Problem: at which strain along [11-20] under uniaxial stress does the volume per atom of AlIn2As3 (P3m1) reach 27.35 Å³, to within 0.03 Å³? We answer this with PBE calculations in CP2K. Keep in mind that calculations are available only at -3.6, -2.4, -1.2 and 0 %, so the answer has to be one of these settings.

The calculation at 0 % comes out at 27.65 Å³.

So far the result is too high. Recall that stretching a crystal usually gives it more volume. Following that, we try -2.4 % next and obtain 27.33 Å³.

The target is met within the tolerance, and the search is complete.